This section looks for the strain along [0001] under uniaxial stress that gives GaIn2SbAs2 (P3m1) a transverse strain of 0.30 %, allowing a tolerance of 0.05 %. The calculations were carried out with SevenNet-0 in SevenNet. Only a fixed set of settings was available for the calculations, namely -1.6, -0.8, +0.8 and +1.6 %, so the answer has to be one of these.

Starting at +1.6 % gives a value of -0.51 %.

It is known that a crystal that is stretched in one direction usually shrinks across it. As the result up to this point was too low, this pointed towards -0.8 %, which gave 0.28 %.

This is within the tolerance, so the search ended here.